Tuning the lattice parameter a of AlAs (zinc blende) by share of As replaced by Sb

Using SevenNet 0.13.0 with SevenNet-0, I determine at which share of As replaced by Sb the lattice parameter a of AlAs (zinc blende) is 6.11 Å, to within 0.03 Å. I can run the calculations only at the following settings: 0, 25, 50, 75 and 100 %.

Run 1 is at 50 %. It gives 5.97 Å. The result falls short of the target. To see which way to move, I make a second run at 100 %, which gives 6.23 Å. A straight line through the last two runs reaches the target at about 77 %. The nearest available setting is 75 %, which gives 6.10 Å. This is within the tolerance, so I stop here.